# Finding the biaxial strain in the (001) plane that gives ZnPt (P4/mmm) the wanted volume per atom

For ZnPt (P4/mmm), we search for the biaxial strain in the (001) plane that gives a volume per atom of 14.53 Å³ within 0.02 Å³, calculating each setting with PBE in VASP. Keep in mind that calculations are available only at -2, -1, 0, +1 and +2 %, so the answer has to be one of these settings.

A first run at 0 % gives 14.62 Å³. So far the result is too high. Recall that stretching a crystal usually gives it more volume. Following that, we try -2 % next and obtain 14.43 Å³. A linear estimate from the last two points puts the target near -0.9 %. We take the closest setting, -1 %, and obtain 14.54 Å³. This meets the target of 14.53 Å³ within the tolerance, so no further runs are needed.